Which value of the biaxial strain in the (001) plane brings Hf2Ti3NbN6 (C2/m) to the wanted volume per atom

I wanted to find the biaxial strain in the (001) plane at which Hf2Ti3NbN6 (C2/m) has a volume per atom of 10.348 Å³ (tolerance 0.030 Å³), so I ran VASP with PBEsol at several settings. Runs are possible only at -2, -1, 0, +1 and +2 %.

Starting at -1 %, I got a value of 10.106 Å³. The value so far was too low. Since stretching a crystal usually gives it more volume, I knew which side to go to, and the next run at +1 % gave 10.406 Å³. Since the runs at -1 % and +1 % bracket the target, I went to 0 % in between and got 10.253 Å³. I could not find a setting within the tolerance. The target, 10.348 Å³, lies between what I got for 0 % and for +1 %, which are next to each other in the list. +1 % is closer, with 10.406 Å³, and linear interpolation suggests the target would be reached near +0.6 %.